Aim: find the biaxial strain in the plane normal to [001] at which TiO2 (anatase) has a pressure of -4.53 GPa (tolerance 0.60 GPa). Method: PBE, run in the unnamed code. Possible settings for the runs: -4.24, -3.66, +0.75 and +2.46 % only.

First run at +0.75 %: -1.31 GPa. The result is too high, and stretching a crystal lowers the pressure in it. Moved to +2.46 % accordingly, which gives -4.32 GPa. That meets the target of -4.53 GPa within tolerance. No further runs needed.